# Screening crystals of three elements by band gap

14 crystals of three elements are candidates. Target band gap: 1.9 eV, within 0.2 eV. Each is calculated in turn with PBEsol+D3(BJ) in GPAW 26.7.0. Before these runs, each structure was relaxed with PBEsol.

Candidates and their known mean atomic mass:

```
candidate	structure	mean atomic mass (u)
KHgTe	C2/m	122.4
Cd3Te2Se	Imm2	111.9
LiNO2	Imm2	13.2
ZnSnN2	P-6m2	53.0
La2Mg5Cd3	C222	73.7
SnSiO4	Pmn2_1	35.1
In3SbAs2	P3m1	102.7
MgZnF4	I4_1md	27.6
Si3SnO8	C2/m	27.6
CaSO4	I4_1/a	22.7
LiMgF3	Cmcm	17.6
MgCd2Se3	Imm2	81.0
CaMg2Bi2	P-3m1	101.3
LiBeAs	P4/nmm	30.3
```

In earlier results for crystals of three elements, the band gap is mostly smaller when the mean atomic mass is higher. This is used to pick candidates.

1. The first candidate, Cd3Te2Se, gives 0.5 eV.
2. The value lies below the target, and a candidate with a lower mean atomic mass is taken: CaMg2Bi2 (101.3 u), which gives 0.6 eV.
3. That is too low, so the next candidate has a lower mean atomic mass: MgCd2Se3, with 81.0 u. It gives 1.1 eV.
4. The last two results, joined by a straight line, reach the target at a mean atomic mass of approximately 48.5 u. The next candidate is therefore ZnSnN2 (53.0 u), giving 0.0 eV.
5. Against the rule of thumb, ZnSnN2 lies further from the target. Mean atomic mass is not the whole story. Continuing. With the result below the target, the search moved to CaSO4, whose mean atomic mass is lower at 22.7 u, and obtained 6.1 eV.
6. By a straight line through the last two points, the target lies near 43.6 u in mean atomic mass. SnSiO4 (35.1 u) is nearest and gives 2.0 eV.

2.0 eV for SnSiO4 meets the target of 1.9 eV, after six runs.